### Search for a specified mean nearest-neighbour distance in crystals of space group Cm that contain carbon

This section identifies which of 8 crystals of space group Cm that contain carbon reaches a mean nearest-neighbour distance of 2.3028 Å to within 0.0200 Å. Each candidate is calculated in turn with PBE in VASP. The mean atomic mass of each candidate is already known and is listed below.

```
candidate,mean atomic mass (u)
Hf2CN,96
Si6Ge3Sn2C,53
Si5GeC4,26
ZrHf5C5N,88
Si5GeC2,30
Si4GeC5,25
Ta2Nb2CN3,75
HfVSi8C10,29
```

Earlier results for crystals of space group Cm that contain carbon link a higher mean atomic mass to a larger mean nearest-neighbour distance in most cases, and the candidates are chosen accordingly.

For Si5GeC4, the first candidate, the mean nearest-neighbour distance comes out as 1.8551 Å. This is below the target, so a crystal with a higher mean atomic mass is next: ZrHf5C5N, with 88 u. It gives 2.3029 Å. This crystal is therefore the one sought, found after two runs.